## Screening crystals with the rock-salt structure for a given density

This section identifies which of 9 crystals with the rock-salt structure reaches a density of 4.7 g/cm³ to within 0.2 g/cm³. Each candidate is calculated in turn with r2SCAN in VASP.

For each candidate, the mean atomic mass is available in advance, as listed below.

```
candidate	mean atomic mass (u)
SnTe	123.2
BiC	110.5
YB	49.9
CdSe	95.7
ScCu	54.3
ZrC	51.6
ScSi	36.5
AlN	20.5
HgTe	164.1
```

Earlier results for crystals with the rock-salt structure link a higher mean atomic mass to a higher density in most cases, and the candidates are chosen accordingly.

The calculation begins with AlN and yields 4.1 g/cm³. Since the result falls short of the target, the next candidate has a higher mean atomic mass. This is ScSi (36.5 u), which gives 3.0 g/cm³. Contrary to the rule of thumb, ScSi moved the result away from the target. The mean atomic mass thus does not determine the outcome alone, and the search goes on. To raise the result, we select ScCu, with a higher mean atomic mass of 54.3 u. Its value is 4.7 g/cm³. With a result matching 4.7 g/cm³, this crystal is the one sought, identified after three runs.